Among 11 crystals of three elements, we look for one with a band gap of 3.234 eV, to within 0.200 eV. Each candidate is calculated in turn with PBEsol, using CP2K 2026.2.

Each candidate's mean atomic mass is known in advance. Here they are.

\begin{tabular}{lr}
\hline
candidate & mean atomic mass (u) \\
\hline
NbInO4 (P-4m2) & 45.3 \\
Ti3MoN2 (Imm2) & 44.6 \\
LiH2N (I-4) & 5.7 \\
Ir2Pb2O7 (Fd-3m) & 82.8 \\
LuAlO3 (Imma) & 50.0 \\
AlAuS2 (I-42d) & 72.0 \\
TiGeO4 (R-3m) & 30.7 \\
MgZnS2 (P-4m2) & 38.5 \\
NbPO5 (P4/nmm) & 29.1 \\
Si3Sn2Pb3 (R3m) & 117.9 \\
NiCu2Pt (P4/mmm) & 95.2 \\
\hline
\end{tabular}

In earlier results for crystals of three elements, the mean atomic mass and the band gap mostly move in opposite directions: a higher mean atomic mass tends to come with a smaller band gap. This informs which candidate we take.

1. We start with Ti3MoN2, which gives 0.000 eV.
2. The value falls short, so we go to LiH2N, whose mean atomic mass of 5.7 u is lower. We obtain 3.246 eV.

This crystal satisfies the requirement, and we can stop after two runs.